# A target elastic constant C12 among crystals of space group R3c

The aim is to find, among 13 crystals of space group R3c, a crystal whose elastic constant C12 is 167.79 GPa within 4.00 GPa. Each candidate is calculated in turn with MACE-MPA-0+D3(BJ) in MACE.

Earlier calculations give the formation energy of each candidate, as listed below.

| candidate | formation energy (eV/atom) |
|---|---|
| NbCuS3 | −0.63 |
| LiTaO3 | −2.93 |
| ScInO3 | −2.76 |
| NaBiO3 | −1.35 |
| LiNbS3 | −1.00 |
| ScAlO3 | −3.48 |
| HfZnO3 | −2.84 |
| LuGaO3 | −2.97 |
| LiNbO3 | −2.68 |
| ZrZnO3 | −2.70 |
| ScGaO3 | −2.89 |
| NaNbS3 | −0.95 |
| GaInO3 | −1.92 |

Among crystals of space group R3c, a higher formation energy mostly goes with a lower elastic constant C12, according to earlier results. The choice of candidate follows this. Calculated first, ScInO3 gives an elastic constant C12 of 141.67 GPa. Since the value is too low, ScAlO3 follows, with its lower formation energy of −3.48 eV/atom. The result is 166.24 GPa. It is therefore the crystal that was sought, and no further candidates need checking.